This section determines, by PBE calculations in Quantum ESPRESSO 7.5, the biaxial strain in the (11-20) plane that brings the volume per atom of GaN (wurtzite) to 11.778 Å³ with a tolerance of 0.050 Å³. It should be borne in mind that the workflow permits runs at -3, -1.5, 0, +1.5 and +3 % alone.

The first run, at -3 %, gives 11.287 Å³.

The value so far is too low. Since stretching a crystal usually gives it more volume, the next setting lies on the side this indicates, and 0 % gives 11.748 Å³.

This is within tolerance of the target, so the search ends here.